Below, the biaxial strain in the (110) plane is varied for Al3GaIn2P6 (P-4m2) until its band gap lies within 0.01 eV of 1.19 eV. The calculations were done in the unnamed plane-wave code with PBEsol. Keep in mind that runs exist for -3, -2, -1 and 0 % only.

The search begins with a run at 0 %. The result is 1.47 eV. The first run was made at an extreme setting, and the result was above the target. Only one side of the range is left to try. With −2 % the value is 1.29 eV. Drawing a straight line through the last two results, we expect the target at about −3.1 %. The run at −3 %, the nearest setting we can use, gives 1.19 eV. Since this is within the tolerance, the search is complete.